**Strain along [11-20] under uniaxial stress as a handle on the volume per atom of HfSe2 (CdI2 type)**

Here's a search for the strain along [11-20] under uniaxial stress at which HfSe2 (CdI2 type) has a volume per atom of 24.05 Å³ (tolerance 0.01 Å³). All runs are PET-OMat-S+D3(BJ), done in UPET. We can only run at -1.5, -1, -0.5 and 0 %, which means the closest match among those is the best we can report.

The first setting tried is -1 %, which gives 24.12 Å³. The value so far is too high. Since stretching a crystal usually gives it more volume, the next setting to try is -1.5 %, which gave 24.05 Å³. That's within the tolerance, so the search is done.